At what pressure does the density of K3P (P6_3/mmc) reach 3.17 g/cm³, within 0.08 g/cm³? This is determined by calculations with r2SCAN in the unnamed code. Only the settings -2, -1, 0, 0.9, 2.1, 4.5, 9, 15, 22.5 and 30 GPa are available for runs.

A first run is made at 0.9 GPa. It gives 1.85 g/cm³. The value obtained is too low. Physically, pressure raises the density. The search accordingly proceeds to 9 GPa, with a result of 2.38 g/cm³. Drawing a straight line through the last two results places the target at about 21.07 GPa. The run is made at 22.5 GPa, the nearest setting, and gives 2.90 g/cm³. A linear estimate through the two latest runs gives about 29.51 GPa. The run at the nearest setting, 30 GPa, yields 3.12 g/cm³. The target is 3.17 g/cm³, and this result falls within the tolerance. The search ends after four runs.